This search finds the biaxial strain in the (110) plane for which MgO (rock salt) reaches a band gap of 8.21 eV, with a tolerance of 0.05 eV. Runs use DD-r2SCANH in VASP 6.6.1. Before the calculations, each structure was relaxed with r2SCAN. Only the following settings are available for runs: 0, +1.2, +2.4 and +3.6 %.

The first run, at 0 %, gives 8.50 eV. The first run already used a setting at the end of the range, and its value came out too high. That leaves only the settings on one side of it, so the next run uses +2.4 %. It gives 7.91 eV. A linear estimate from the last two runs puts the target at about +1.2 %. The run at +1.2 %, the closest setting, gives 8.20 eV. This is close enough to 8.21 eV. The search is complete.

Below, the runs appear in the order in which they were made, with their results.

```
strain (%)  band gap (eV)
0                    8.50
2.4                  7.91
1.2                  8.20
```